The aim was to find the pressure at which the lattice parameter a of TaSe5 (Cmcm) reached 3.5498 Å, within 0.0040 Å. Calculations with rVV10 in the unnamed plane-wave code were used. Runs were possible only at 0, 1.5, 3 and 4.5 GPa.

A first calculation at 0 GPa returned 3.5837 Å. The last value came out too high. As pressure usually shortens the lattice parameters, the appropriate side was clear, and 1.5 GPa produced 3.5510 Å. That met the target of 3.5498 Å within the tolerance, which closed the search.